# Matching a target refractive index within a set of crystals of space group Cmc2_1

This section searches 11 crystals of space group Cmc2_1 for a refractive index of 2.326 within 0.030. Each candidate is calculated in turn with PBE in VASP 6.6.1. The table below collects the band gap of every candidate from earlier calculations.

| candidate | band gap (eV) |
|---|---|
| AlGa2N3 | 2.5 |
| Si2As2O | 1.2 |
| Ti2N2O | 2.1 |
| AlGa2P3 | 1.6 |
| ZnCd2S3 | 1.3 |
| Al2BN3 | 4.7 |
| Si2N2O | 4.9 |
| Si2P2O | 1.5 |
| Al2GaN3 | 3.2 |
| Zn2CdS3 | 1.7 |
| Li4GeS3O | 1.9 |

Earlier results for crystals of space group Cmc2_1 show that those with a larger band gap mostly have a lower refractive index. This guides the choice of candidates. For the first candidate, Al2GaN3, the calculation yields 2.223. The result is too low. A smaller band gap points to AlGa2N3, with 2.5 eV, and the calculation gives 2.322. The value lies within the tolerance, so this is the crystal in question and no further candidates need checking.